Goal: find which of 13 crystals that contain aluminium has an effective hole mass of 0.39 mₑ, within 0.07 mₑ. We calculate the effective hole mass one candidate at a time with PBEsol in Quantum ESPRESSO. Structures come from an earlier relaxation with PBE. For a start, here is the band gap of each candidate from earlier calculations.

| candidate | structure | band gap (eV) |
|---|---|---|
| Al3In3WO12 | R3 | 2.557 |
| Al4SbAs3 | R3m | 0.537 |
| BaZrAl2O6 | Imm2 | 3.259 |
| Al2GaBN4 | P3m1 | 3.326 |
| Al3BiO6 | R3 | 2.633 |
| AlSb | zinc blende | 1.166 |
| Al5GaN6 | R3 | 3.515 |
| Al2GaInN4 | P3m1 | 1.113 |
| Al3SbAsP | P3m1 | 0.511 |
| YAlO3 | cubic perovskite | 2.786 |
| Al6Sb3As2P | Cm | 0.319 |
| Al5As3P2 | R3m | 1.283 |
| Sc2Al3GaN6 | P-1 | 1.334 |

In earlier results for crystals that contain aluminium, those with a larger band gap mostly showed a larger effective hole mass. So we lean on the band gap when choosing. First candidate: Al2GaBN4, with an effective hole mass of 0.75 mₑ. The last result is above the target, so the search moves to a smaller band gap. BaZrAl2O6, with 3.259 eV, gives 1.17 mₑ. The result for BaZrAl2O6 goes against the guide, so there is more at play than band gap. We keep going. Since the value exceeds the target, the next candidate is Al3BiO6, whose band gap is smaller at 2.633 eV. Its result is 1.87 mₑ. That went the wrong way for Al3BiO6. Band gap clearly isn't the whole story, but the search goes on. Since the value exceeds the target, the next candidate is Sc2Al3GaN6, whose band gap is smaller at 1.334 eV. Its result is 0.37 mₑ. That matches 0.39 mₑ within the tolerance, so this is our crystal.